Finding a crystal with a chosen band gap among crystals that contain nitrogen

The goal is to find which of 15 crystals that contain nitrogen has a band gap of 2.441 eV, within 0.100 eV. The band gap is calculated with LDA in Quantum ESPRESSO, one candidate at a time. These calculations start from structures that had already been relaxed with r2SCAN.

The mean atomic mass does not need to be calculated. The table lists it for every candidate.

```
candidate         mean atomic mass (u)
GaN (wurtzite)                    41.9
HfTiSnN3 (I4mm)                   64.5
NaNO2 (Imm2)                      17.2
Y3Sc2AlN6 (P2/m)                  39.0
TiSiN2O (Cc)                      24.0
Al3In5N8 (C2/m)                   47.9
Y2Sc3N5 (Immm)                    38.3
YSc2InN4 (Cmmm)                   43.7
Sc5Al3N8 (P3m1)                   26.1
W2N (P-31m)                      127.2
GeSn5N8 (F-43m)                   55.6
Al4SbAs2N (Pmm2)                  49.2
AlBSbN (P3m1)                     43.4
Ba2H3NO6 (P-62m)                  32.3
YScBN3 (Imm2)                     31.1
```

We use a trend to guide the search. For crystals that contain nitrogen, earlier results link a higher mean atomic mass to a smaller band gap in most cases.

I started with Al3In5N8. The calculation gives 1.098 eV.

The result falls short of the target. The next crystal needs a lower mean atomic mass. TiSiN2O fits this with 24.0 u. Its result is 2.426 eV.

The result lies within the tolerance. This crystal is the answer, found after two runs.